**A survey of films that contain indium in search of a wanted ionisation energy**

To find a crystal among 8 films that contain indium whose ionisation energy is 4.41 eV, within 0.04 eV, we run WC calculations in SIESTA for one candidate at a time. These calculations start from structures previously relaxed with PBEsol.

For each candidate the band gap is already known from earlier calculations. These values are collected below.

| candidate | crystal structure | film | band gap (eV) |
|---|---|---|---|
| In2SbAs(110) | – | 9 Å, Sb at the surface | 0.7 |
| Ga2InN3(100) | Cmc2_1 | 14.9 Å | 1.3 |
| InAs(110) | zinc blende | 8.6 Å | 1.0 |
| AlIn2As3(010) | Imm2 | 18.9 Å | 0.8 |
| Sc3In2N5(110) | C2/m | 9.1 Å | 0.7 |
| InBSbP(11-20) | P3m1 | 7.8 Å | 0.8 |
| Al3Ga2InAs6(010) | Cm | 6.1 Å | 0.3 |
| GaInN2(11-20) | P3m1 | 6.7 Å | 1.0 |

For films that contain indium, a larger band gap mostly goes with a higher ionisation energy, as earlier results show. We use this to choose among the candidates.

A first calculation for InAs(110) yields an ionisation energy of 4.90 eV. The result is too high. Following the rule of thumb, we pick AlIn2As3(010), which has a smaller band gap of 0.8 eV, and obtain 4.91 eV. Here the rule of thumb fails: AlIn2As3(010) lies further from the target, which shows that the band gap is not the only factor. Being above the target, this points to a smaller band gap, so we try In2SbAs(110) at 0.7 eV. It yields 4.39 eV. The result agrees with 4.41 eV within the tolerance, so this is the crystal that was sought.